The aim was to find the biaxial strain in the (001) plane at which the net spin moment per atom of TaCrN2 (P4/mmm) reached 0.605 μB, within 0.004 μB. This was done with PBEsol calculations in SIESTA 5.4.2. Runs could be performed only at 0, +1.5, +3 and +4.5 %.

The search began at +1.5 %, which gave 0.632 μB.

The value lay above the target, but one run did not indicate the direction of change. A second run at +3 % gave 0.670 μB.

A straight line through the last two runs reached the target at about +0.4 %. The nearest available setting was 0 %, which gave 0.603 μB.

The search was therefore finished, having reached 0.605 μB within the tolerance.